Aim: find the pressure at which AlGaO3 (Cm) has a minimum direct gap of 6.20 eV, within 0.01 eV, using PBE0@PBE in GPAW 26.7.0. Relaxation of the structures was done earlier with PBEsol, not with the method used here. We can run at 0, 1.5, 3 and 6 GPa only.

At 0 GPa, the first run gives 5.91 eV. The opening run took the outermost setting and fell short of the target. This leaves a single direction open. Moving to 1.5 GPa gives 5.98 eV. Drawing a straight line through the last two results puts the target near 6.2 GPa. The closest available setting is 6 GPa, which gives 6.19 eV. That is close enough to the target of 6.20 eV, and the search stops after three runs.